The task is to find the biaxial strain in the (10-10) plane for which the effective hole mass of Al4GaInN6 (P3m1) equals 0.76 mₑ, allowing 0.01 mₑ. Runs are done with LDA in Quantum ESPRESSO. Calculations are limited to the settings 0, +1, +2 and +3 %.

At 0 % the result is 0.79 mₑ. An end setting was used first and its value is too high. Only one side is left to search, and +2 % comes next, with 0.73 mₑ.

A straight line through the last two runs reaches the target at about +1.0 %. Nearest available setting is +1 %, which gives 0.76 mₑ. That meets the target of 0.76 mₑ within tolerance. No further runs needed.